**Finding the biaxial strain in the (110) plane that gives Sr2ZnMoO6 (Fm-3m) the wanted density**

We want the biaxial strain in the (110) plane at which Sr2ZnMoO6 (Fm-3m) has a density of 5.44 g/cm³, to within 0.01 g/cm³. To find it we run MACE-MPA-0 in MACE at several settings. Calculations can be done at 0, +0.75, +1.5 and +2.25 %, and at no other setting.

We start at 0 % and get 5.54 g/cm³. Our last value was too high, and since stretching a crystal usually lowers its density, we know where to look next. The run at +0.75 % gives 5.49 g/cm³.

A straight line through the last two runs reaches the target at about +1.50 %. The nearest setting we can use is +1.5 %, and it gives 5.44 g/cm³. The result lies within the tolerance, and we stop the search at this point.